The formation energy of crystals of space group P-6m2 and the search for a target value

The aim is to find, among 8 crystals of space group P-6m2, a crystal whose formation energy is -0.4150 eV/atom within 0.0800 eV/atom. Each candidate is calculated in turn with r2SCAN in VASP. From earlier calculations, the mean nearest-neighbour distance of every candidate is already known.

```
candidate   mean nearest-neighbour distance (Å)
KBaGeO3F                                  2.093
Rb3Ag3Bi2                                 3.173
RbCdCO3F                                  1.792
AlInGe4N2                                 2.364
Ta2Nb2CrN5                                2.186
Mg4As2S                                   2.493
Zr3HfNb4N8                                2.227
Li2SnPbO4                                 2.114
```

Among crystals of space group P-6m2, a larger mean nearest-neighbour distance mostly goes with a higher formation energy, according to earlier results. The choice of candidate follows this. The search starts with AlInGe4N2, which gives 0.3224 eV/atom. That lies above the target. Choosing a smaller mean nearest-neighbour distance leads to KBaGeO3F, at 2.093 Å, which gives -2.3608 eV/atom. Linear estimate from the last two results: a mean nearest-neighbour distance of about 2.290 Å. The closest remaining candidate is Zr3HfNb4N8, at 2.227 Å, giving -1.6176 eV/atom. Going by the results so far and the rule that guided the search, the wanted crystal should have a mean nearest-neighbour distance between 2.227 Å and 2.364 Å. None of the untried candidates lies in that range, so the search ends here. The closest result came from AlInGe4N2, with 0.3224 eV/atom.